**Matching a required minimum optical phonon frequency within crystals of four elements**

We search 14 crystals of four elements for one with a minimum optical phonon frequency of 136.2 cm⁻¹ to within 4.0 cm⁻¹, computing each candidate in turn with PBEsol in the unnamed code.

The table lists the bulk modulus for every candidate, taken from previous calculations.

```
candidate    structure  bulk modulus (GPa)
ZrNbSn2O6          R3m               134.7
ZnInAsTe           R3m                52.3
LiAgB2O4           I-4               183.2
ZrTi2TaN4         P4mm               296.2
NbWSi3Ge          P4mm               197.8
ZrHfTi2N4        I-4m2               280.4
TaMoCN             R3m               304.7
ZrPtRuSi2        I-4m2               208.7
GaCuHg2S4          I-4                72.0
MgZr2As3Cl      P4/mmm                86.0
MgZnSi2O6           R3               198.7
Ba2AlOsO6        Fm-3m               173.3
Cs4GeSnCl12       R-3m                11.1
ZrHfTiN3          I4mm               273.0
```

Prior data on crystals of four elements link a higher bulk modulus with a higher minimum optical phonon frequency in most cases. This relation directs the search.

The first candidate is MgZnSi2O6, with a minimum optical phonon frequency of 150.0 cm⁻¹.

The result exceeds the target. We turn to Ba2AlOsO6, whose bulk modulus is lower at 173.3 GPa, and obtain 136.0 cm⁻¹.

No further candidates need to be examined, since this crystal meets the tolerance.